We look for the pressure that brings the mean nearest-neighbour distance of TaW3C2 (P6_3/mmc) to 2.250 Å, within 0.002 Å, using PBEsol calculations in GPAW. Only the settings 0, 4, 8 and 12 GPa are available for runs.

At 0 GPa the first run gives 2.253 Å. 4 GPa is chosen next, because the value is too high and pressure usually brings the atoms closer together. It gives 2.245 Å. Neither 0 GPa nor 4 GPa, which are neighbours, gives a result within the tolerance of the target, although 2.250 Å lies between their results. The best is 0 GPa at 2.253 Å. Interpolating linearly gives about 1.5 GPa for the target.